**Screening sheets that contain antimony for a given electron affinity**

Which of these 8 sheets that contain antimony comes to an electron affinity of 4.352 eV, within 0.010 eV? Each is calculated in turn with HSE06+D3(BJ) using VASP. All structures were taken after a relaxation with PBE+D3(BJ).

Known from earlier work, the band gap of each candidate is shown below.

```
candidate          form  band gap (eV)
BiSbBr6    single layer          3.299
Sb2Se3         2 layers          1.213
BiSbS3         2 layers          1.068
Sb2Te3         3 layers          0.408
Sb4Se3S3       2 layers          1.480
Sb2Te2Se       2 layers          0.603
BiSb3Te6       2 layers          0.660
Bi3SbTe6       2 layers          0.785
```

Earlier results for sheets that contain antimony show that those with a larger band gap mostly have a smaller electron affinity. This guides the choice among the candidates.

The first candidate is Sb2Te2Se, with an electron affinity of 4.312 eV. Too low. The next candidate should have a smaller band gap, so we take Sb2Te3 (0.408 eV). Its result is 4.349 eV. This result lies within the tolerance, which identifies the crystal being searched for.